We want the thickness of a film with (100) faces at which SiO2 (rutile) has a mean nearest-neighbour distance of 1.7438 Å, give or take 0.0020 Å. The runs below use MACE-MPA-0 in MACE. Only the following settings are available for the runs: 4.2, 6.3, 8.4 and 10.5 Å.

I started at 8.4 Å, which gives 1.7508 Å.

Too high, but a single run doesn't show the trend. A second run at 6.3 Å gives 1.7439 Å. That meets the target within the tolerance, and the search ends here.